The mean nearest-neighbour distance of Zr2TiPb3O9 (P3m1) is to be brought to 2.227 Å, within 0.007 Å, by adjusting the share of Pb replaced by Ba. Each run is a PBE calculation in GPAW 26.7.0. Calculations are available at the following settings only: 0, 33.3, 66.7 and 100 %.

The search begins at 0 %, which gives 2.079 Å. The search began at the end of the range. That first value was too low. So the remaining settings all lie on one side. Next comes 33.3 %, which gives 2.136 Å. The straight line through the two most recent results meets the target at about 86 %. The nearest possible setting is 100 %, and it gives 2.224 Å. That result lies within the tolerance, and the search is complete.